The aim here is to find the share of Ru replaced by Os for which TaRu (Imma) has a density of states near the Fermi level of 0.66 states/eV per atom, to within 0.01 states/eV per atom. Calculations were carried out with GPAW 26.7.0 at the r2SCAN level. Runs are available at 0, 25, 50, 75 and 100 % and at no other settings.

A calculation at 100 % gives a value of 0.57 states/eV per atom. An undershoot at the very first run, which used the outermost setting, leaves a single direction open. Moving one step in that direction, to 75 %, gives 0.60 states/eV per atom.

The last two values, joined by a straight line, point to about 25 %. Since 25 % is the closest available setting, it was used next and gives 0.64 states/eV per atom. As the value moved towards the target without reaching it, we went on to 0 %, where the result is 0.66 states/eV per atom. As this falls within the tolerance, the search stops, having taken four runs in total.

The following table gives every run mentioned above, in the sequence in which the runs were carried out.

```
share replaced (%)  DOS within 0.4 eV of the Fermi level (states/eV per atom)
100                                                                      0.57
75                                                                       0.60
25                                                                       0.64
0                                                                        0.66
```